A target Young's modulus among crystals that contain zirconium

Calculations with PET-OMAD-S in UPET 0.3.1 are run on 11 crystals that contain zirconium in turn. The aim is a Young's modulus of 96.53 GPa. The tolerance is 10.00 GPa. Earlier calculations provide the starting data. The table lists the mean nearest-neighbour distance for each candidate.

| candidate | mean nearest-neighbour distance (Å) |
|---|---|
| ZrTiC2 (C2/m) | 2.21 |
| CaZrBi2 (R-3m) | 3.03 |
| Zr2CN (P4/mmm) | 2.30 |
| ZrAlNi2 (Heusler) | 2.62 |
| ZrSi (Cmcm) | 2.59 |
| Zr5HfN6 (C2/m) | 2.26 |
| ZrHfTi2Si3Ge (Pm) | 2.55 |
| ZrNb2MoN4 (P-6m2) | 2.17 |
| ZrHfTiN3 (Imm2) | 2.19 |
| ZrTi (P4/mmm) | 2.96 |
| ZrMoSiGe (P4/mmm) | 2.67 |

Earlier results for crystals that contain zirconium show that those with a larger mean nearest-neighbour distance mostly have a lower Young's modulus. This guides the choice of candidates.

The search starts with ZrHfTi2Si3Ge. The result is 214.73 GPa. The value exceeds the target. A crystal with a larger mean nearest-neighbour distance is chosen next: ZrMoSiGe, at 2.67 Å. It gives 98.84 GPa. This is the crystal the search was looking for. It was found after two runs.